### A target Debye temperature among crystals of space group P3m1

There are 10 crystals of space group P3m1 to choose from. We look for one with a Debye temperature of 443 K, within 10 K, calculating one candidate at a time with PET-OMat-S in UPET. The mean nearest-neighbour distance of each candidate has been calculated before. The table that follows reports these results.

| candidate | mean nearest-neighbour distance (Å) |
|---|---|
| FeCuSbAs | 2.4741 |
| ZnCdHgSe3 | 2.5927 |
| TiTaN | 2.1338 |
| Cs3SbAsI9 | 3.1862 |
| CoNiRu2 | 2.5261 |
| Hf3NbFe8 | 2.5626 |
| Zn6TeSe4S | 2.4684 |
| Ti2CoCuSn2 | 2.5893 |
| Ga3BSbP3 | 2.3161 |
| ZnCd5Te4Se2 | 2.7407 |

Among crystals of space group P3m1, a larger mean nearest-neighbour distance has in earlier results mostly gone together with a lower Debye temperature. The search draws on this tendency.

We begin with ZnCd5Te4Se2, which gives 172 K. The value lies below the target. A smaller mean nearest-neighbour distance is called for, and TiTaN, at 2.1338 Å, gives 444 K. This meets the target of 443 K within the tolerance. The crystal sought has been found after two runs.